One at a time, 12 crystals of space group P-4m2 are calculated with LDA in GPAW until one has a minimum direct gap of 1.773 eV, within 0.100 eV. Before these calculations, each structure was relaxed using PBEsol.

Known in advance for every candidate is its mean atomic mass, given here.

| candidate | mean atomic mass (u) |
|---|---|
| GaAlSb2 | 85 |
| Tl2Ge2Br3Cl3 | 90 |
| Zr2HfGeO8 | 47 |
| NbAlO4 | 31 |
| GaIn3P4 | 67 |
| YNbO4 | 41 |
| ScAlN2 | 25 |
| ZrHf3O8 | 63 |
| Cd4Te3Se | 114 |
| Zr3HfO8 | 48 |
| GaInN2 | 53 |
| InAlN2 | 42 |

Earlier results for crystals of space group P-4m2 show that those with a higher mean atomic mass mostly have a smaller minimum direct gap. This guides the choice here, though the rule is drawn from crystals of space group P-4m2 only.

The search starts with InAlN2, whose minimum direct gap comes out at 1.158 eV. Below the target, so the search moves to a lower mean atomic mass. NbAlO4, with 31 u, gives 2.221 eV. A straight line through the last two results puts the target at a mean atomic mass of about 36 u. Of those left, YNbO4 comes nearest (41 u) and gives 1.941 eV. The search has come to an end with no match for 1.773 eV. Judging by the results and the rule behind the search, the mean atomic mass ought to be between 41 u and 42 u. None of the untried candidates sits in that band. Of those tried, YNbO4 was nearest, with 1.941 eV.